**Log: screening crystals that contain tellurium by effective hole mass**

Question for this entry: which of the 13 crystals that contain tellurium reaches an effective hole mass of 1.72 mₑ (within 0.03 mₑ)? Each candidate gets its own PBEsol calculation in Quantum ESPRESSO 7.5. Earlier calculations give the following band gaps for the candidates:

\begin{tabular}{lrr}
\hline
candidate & structure & band gap (eV) \\
\hline
Ba3PbTe4 & Pm-3m & 1.098 \\
B2Te5 & I4/m & 0.602 \\
MgCd2Te3 & P3m1 & 1.025 \\
ZnCd2Te2Se & P3m1 & 0.317 \\
Zn3CdHgTe5 & Cc & 0.607 \\
BaLiTeF & P4/nmm & 2.531 \\
Sr4TeS3 & Pm-3m & 2.001 \\
Ag2Bi2TeSCl4 & Amm2 & 1.351 \\
K2TeCl6 & Fm-3m & 2.361 \\
Al2CdTe4 & I-4 & 1.631 \\
MgCd2Te2Se & P3m1 & 0.827 \\
Mg2Cd2Te3Se & Fmm2 & 1.327 \\
Na3CaYTe4 & P-43m & 2.165 \\
\hline
\end{tabular}

I go by a trend among crystals that contain tellurium: a larger band gap usually comes with a larger effective hole mass. Candidate 1 is Mg2Cd2Te3Se. Result: 0.30 mₑ. That is too low, so next is a crystal with a larger band gap: K2TeCl6, at 2.361 eV. It gives 1.72 mₑ. Good enough: this crystal meets the target, and it took two runs.